The electron affinity of KF (rock salt) as a function of thickness of a film with (001) faces

The aim here is to find the thickness of a film with (001) faces at which the electron affinity of KF (rock salt) reaches 0.61 eV, within 0.01 eV. The calculations use PBE+D4 in CP2K 2026.2. Only the settings 8.1, 10.8, 13.6 and 16.3 Å were available for the calculations.

Starting with 8.1 Å, we get 0.68 eV. With the first run at an extreme setting and its value too high, every remaining setting lies on one side of it. Of these, we take 10.8 Å next, and it gives 0.64 eV. The direction was right, the step too small. At 13.6 Å, further on, the result is 0.61 eV. Since the result now agrees with the target within the tolerance, no further runs are needed.

For reference, every run from this section is collected in the following table, in the order it was carried out.

| thickness (Å) | electron affinity (eV) |
|---|---|
| 8.1 | 0.68 |
| 10.8 | 0.64 |
| 13.6 | 0.61 |